The task is to find, among 12 crystals that contain nickel, a crystal with a maximum zone-centre phonon frequency without LO shift of 240.50 cm⁻¹, to within 7.00 cm⁻¹, calculating one candidate at a time with PET-OMat-S in UPET 0.3.1.

The table below gives the mean atomic mass, which we already have for each candidate.

| candidate | mean atomic mass (u) |
|---|---|
| CoNiMo2 (Pmmm) | 77.4 |
| In2Ni3Pd3Sb2 (Pmm2) | 96.8 |
| Ti2CoNiSi2 (Pmn2_1) | 44.9 |
| Fe4Ni3 (R-3m) | 57.1 |
| MnCoNi5Pt (Pmmm) | 75.3 |
| Fe3Co4Ni5 (Pmm2) | 58.1 |
| Co2NiCu (Pmm2) | 60.0 |
| NiPdPtSi (Pmc2_1) | 97.1 |
| Fe4CoNi2Pt (P4mm) | 74.3 |
| TiCoNiRu (F-43m) | 66.6 |
| Fe4Ni (Fmmm) | 56.4 |
| InNi3AgBi (P3m1) | 101.3 |

So, going by earlier results for crystals that contain nickel, a higher mean atomic mass mostly means a lower maximum zone-centre phonon frequency without LO shift, and that is how the candidate is chosen.

We start with MnCoNi5Pt, and its maximum zone-centre phonon frequency without LO shift comes out as 262.93 cm⁻¹. The value lies above the target. A crystal with a higher mean atomic mass should help, so CoNiMo2 (77.4 u) is next, giving 238.13 cm⁻¹. That matches the target of 240.50 cm⁻¹, so this is the crystal the search was after.